The aim is to find the biaxial strain in the (010) plane at which the density of Li2PNO2 (Cmc2_1) reaches 2.517 g/cm³, within 0.006 g/cm³. Calculations with PBEsol in VASP 6.6.1 answer this. Only the settings 0, +1, +2 and +3 % were available for the runs.

A first calculation at 0 % returns 2.632 g/cm³. The result so far is too high. It is known that stretching a crystal usually lowers its density. The next run therefore uses +2 %. It gives 2.557 g/cm³. By a linear estimate, the target lies at roughly +3.1 %. The run is made at +3 %, the nearest available setting. It returns 2.520 g/cm³. The result is within the tolerance. No further runs are needed.